Which biaxial strain in the (100) plane gives Ta2O5 (Pmm2) the desired mean nearest-neighbour distance

We ask at which biaxial strain in the (100) plane the mean nearest-neighbour distance of Ta2O5 (Pmm2) reaches 1.927 Å, within 0.001 Å. PET-OMAD-S+D3(BJ) calculations in UPET answer this. Calculations are available only at 0, +1, +2 and +3 %.

At 0 %, the result is 1.924 Å.

So far the value is too low. The next setting is +1 %, chosen because stretching a crystal usually moves its atoms apart. It gives 1.927 Å. With 1.927 Å at +1 %, the target of 1.927 Å is met after two runs.